This run series determines the strain along [0001] under uniaxial stress at which the band gap of W4Se5S3 (P3m1) reaches 1.20 eV, within 0.01 eV. Each run is an HSE06@PBE calculation in GPAW. The structures used here come from a prior relaxation with r2SCAN+D3(BJ). The available settings are limited to 0, +0.75, +1.5 and +2.25 %.

Run one uses 0 %. It yields 1.17 eV. The first run used the setting at one end of the range, and its value is too low. Only settings on one side of it remain. The next run uses +0.75 %. It gives 1.20 eV. The result is close enough to the target. The search finishes after two runs.